## Effective hole mass across crystals of two elements: locating a match

Which of 12 crystals of two elements has an effective hole mass of 0.7 mₑ, within 0.1 mₑ? Candidates are calculated one by one with LDA in Quantum ESPRESSO. Before these calculations, all structures had been relaxed with PBEsol.

For each candidate, earlier calculations have already given the band gap:

| candidate | structure | band gap (eV) |
|---|---|---|
| SiC | zinc blende | 1.32 |
| BaTe | rock salt | 1.40 |
| SnC | zinc blende | 0.85 |
| LiO | P6_3/mmc | 2.12 |
| PtN2 | Pa-3 | 1.66 |
| BaSe | rock salt | 1.78 |
| SrO2 | I4/mmm | 2.70 |
| CsN3 | P4/mmm | 3.60 |
| CO2 | P4_12_12 | 6.46 |
| SiO2 | I-42d | 5.61 |
| ZnSe | wurtzite | 1.13 |
| BP | zinc blende | 1.17 |

The choice rests on earlier results for crystals of two elements. There, the effective hole mass is mostly larger where the band gap is larger.

A first run on PtN2 returns an effective hole mass of 0.3 mₑ.

The last result is below the target, so the search moves to a larger band gap. LiO, with 2.12 eV, gives 2.6 mₑ.

Joining the last two results by a straight line points to a band gap of roughly 1.74 eV. BaSe lies nearest with 1.78 eV and yields 0.4 mₑ.

The search ends without a match. Judging by the results so far and the rule behind the search, the wanted crystal should have a band gap between 1.78 eV and 2.12 eV. None of the untried candidates falls in that range. The closest result was that of BaSe, at 0.4 mₑ.